The question is which biaxial strain in the (0001) plane brings the density of In6PN5 (P3m1) to 6.48 g/cm³, within 0.01 g/cm³. Runs with r2SCAN in VASP are used to find it. The calculations are available only at the following settings: -1.6, -0.8, 0, +0.8 and +1.6 %.

The first run, at 0 %, gives 6.41 g/cm³. The value obtained so far was too low. It is known that stretching a crystal usually lowers its density. The next run therefore used -0.8 %, on the side this points to. It gave 6.47 g/cm³. With this result, the target of 6.48 g/cm³ is met within the tolerance. The search is complete.